## Finding a crystal with a chosen minimum direct gap among crystals that contain selenium

Candidates are calculated one after another until one has a minimum direct gap of 2.50 eV, within 0.05 eV. The pool holds 9 crystals that contain selenium. The method is PBEsol+SOC in GPAW. Before these calculations, all structures were relaxed with PBE. The table gives the known mean atomic mass for every candidate.

```
candidate  structure  mean atomic mass (u)
Mg2SeS        Pmn2_1                  39.9
Cd2SeS        Pmn2_1                  84.0
In2SeS        Pmn2_1                  85.2
MgZnSeS         Pmm2                  50.2
Zn2TeSe        P-4m2                  84.3
ZnSe        wurtzite                  72.2
Zn2SeS        Pmn2_1                  60.4
Al2SeS        Pmn2_1                  41.2
ZnCdSeS         Pmm2                  72.2
```

For crystals that contain selenium, the mean atomic mass and the minimum direct gap tend to move in opposite directions. A higher mean atomic mass usually means a smaller minimum direct gap. The search uses this pattern.

For Zn2SeS, the first candidate, the minimum direct gap is 1.24 eV. The result falls short. Next comes Mg2SeS, with a lower mean atomic mass of 39.9 u. The calculation gives 2.49 eV. This crystal meets the target of 2.50 eV. The search ends here.